Find the biaxial strain in the (0001) plane at which TiMn2 (P6_3/mmc) has an in-plane stress of 6.424 GPa, within 0.700 GPa. The runs use MACE-MPA-0 in MACE. The available settings are limited to -2.4, -1.2, +1.2 and +2.4 %.

Run 1, at −2.4 %, gives −7.788 GPa. The value is too low. We know that more stretching needs more tensile stress, so +1.2 % is the setting to try, and it yields 3.200 GPa. The last two runs, joined by a straight line, meet the target at about +2.3 %. At +2.4 %, the nearest setting, the result is 6.094 GPa. The result meets the target 6.424 GPa within the tolerance, so no further run is needed.

For reference, all runs of this exercise are tabulated below in the order performed.

<table>
<tr><th>strain (%)</th><th>in-plane stress (GPa)</th></tr>
<tr><td>−2.4</td><td>−7.788</td></tr>
<tr><td>1.2</td><td>3.200</td></tr>
<tr><td>2.4</td><td>6.094</td></tr>
</table>